So, for SnC (zinc blende): which share of Sn replaced by Si brings its mean nearest-neighbour distance to 1.9421 Å, to within 0.0100 Å? We'll work it out with PBEsol, using VASP 6.6.1. Keep in mind that the choices are 0, 25, 50, 75 and 100 %. We can't do a run at any other setting.

Starting at 0 %, we get 2.1797 Å. Too high on the first try, and that was at the end of the range, so there is nothing further in that direction. We go to 50 %, which comes out at 1.9819 Å. We're getting closer, but we need to go further. At 75 % we get 1.9386 Å. That lands inside the tolerance around the target of 1.9421 Å, so we stop. To hit 1.9421 Å exactly, interpolation between the runs suggests about 73.0 %.